Here's the question. We have 11 crystals of space group P6_3mc. Which one has a longitudinal speed of sound of 6.3 km/s, within 0.1 km/s? We calculate the longitudinal speed of sound with PET-OMat-S+D3(BJ) in UPET, one candidate at a time. The table lists the mean atomic mass for each candidate. We have those numbers already.

\begin{tabular}{lr}
\hline
candidate & mean atomic mass (u) \\
\hline
TiSiC2 & 25 \\
Ga2InAs3 & 80 \\
Ga2InSb3 & 103 \\
TaGaC2 & 69 \\
NbGaC2 & 47 \\
Ga2InP3 & 58 \\
TaInC2 & 80 \\
Al3As2P & 44 \\
NbInC2 & 58 \\
VInC2 & 47 \\
In3As2P & 88 \\
\hline
\end{tabular}

Earlier results for crystals of space group P6_3mc show a pattern. Those with a higher mean atomic mass mostly have a lower longitudinal speed of sound. We use that to pick the next candidate.

Start with VInC2. It comes out at 5.9 km/s.

That's below the target. We go for a lower mean atomic mass: Al3As2P, with 44 u. Result: 6.3 km/s.

Good. This is the crystal we wanted.